The question was at which strain along [100] under uniaxial stress the density of Ba2HfGeO6 (P4/mmm) reaches 7.47 g/cm³, within 0.01 g/cm³. I answered it with PET-OMat-S calculations in UPET. Runs are possible at -2, -1, 0, +1 and +2 % and at no setting in between.

At 0 %, the first result was 7.51 g/cm³. With the current value too high, and given that stretching a crystal usually lowers its density, the sensible next step was +1 %. It produced 7.47 g/cm³. That was close enough, so the search ended after two runs.